Here we search for the pressure that gives TiSiO4 (F-43m) a density of 1.961 g/cm³, with a tolerance of 0.005 g/cm³, by running rigid-ion Morse calculations in LAMMPS 22 Jul 2025. Runs are available at 0, 1.5, 3 and 6 GPa and at no other settings.

A first calculation at 0 GPa yields 1.935 g/cm³. Our current value is too low. Because pressure raises the density, the next run uses 3 GPa, and the result is 1.986 g/cm³. A linear estimate from the last two runs points to about 1.5 GPa. The nearest setting available is 1.5 GPa, and there the result is 1.961 g/cm³. This result is close enough to the target, so the search stops after three runs.